## Search over biaxial strain in the (0001) plane for a set minimum direct gap of Ga3InSe3S (P3m1)

The question is which biaxial strain in the (0001) plane brings the minimum direct gap of Ga3InSe3S (P3m1) to 1.20 eV, within 0.03 eV. Calculations with vdW-DF in SIESTA answer it. The geometries are PBE+D3(BJ)-relaxed. The available settings are -2.4, -1.6, -0.8 and 0 %. No others can be run.

Run one is at −0.8 %. It gives 1.00 eV.

The value falls short of the target. One run cannot show which way to go. A second run at −1.6 % gives 1.18 eV. This meets the target of 1.20 eV within the tolerance. The search stops after two runs.